Selecting from crystals that contain gallium by effective electron mass

Target: an effective electron mass of 0.106 mₑ, tolerance 0.010 mₑ, among 9 crystals that contain gallium. The calculations use LDA in VASP 6.6.1 and treat one candidate at a time. The geometries are those relaxed beforehand with PBE+D3(BJ). Earlier calculations supply the minimum direct gaps listed here for all candidates.

| candidate | minimum direct gap (eV) |
|---|---|
| GaCuCl4 (C2/m) | 0.7 |
| GaSe (P6_3mc) | 0.6 |
| Ga4N3Cl3 (Cm) | 2.0 |
| GaSe (P-6m2) | 0.5 |
| GaS (P6_3/mmc) | 1.4 |
| GaInSeS (P-6m2) | 0.4 |
| GaAuCl4 (C2/m) | 1.1 |
| GaAgCl4 (C2/m) | 1.8 |
| AlGaTe2 (P3m1) | 0.8 |

Earlier results on crystals that contain gallium guide the selection. Where the minimum direct gap is larger, the effective electron mass is mostly larger as well.

For GaAgCl4, the first candidate, the calculation gives 0.431 mₑ. Since the value is too high, we choose GaCuCl4, whose minimum direct gap is smaller at 0.7 eV. Its result is 0.560 mₑ. For GaCuCl4, the value moves the wrong way. The minimum direct gap alone does not settle the outcome. Since the value is too high, we choose GaInSeS, whose minimum direct gap is smaller at 0.4 eV. Its result is 0.099 mₑ. This crystal is the one the search looks for, and the search ends after three runs.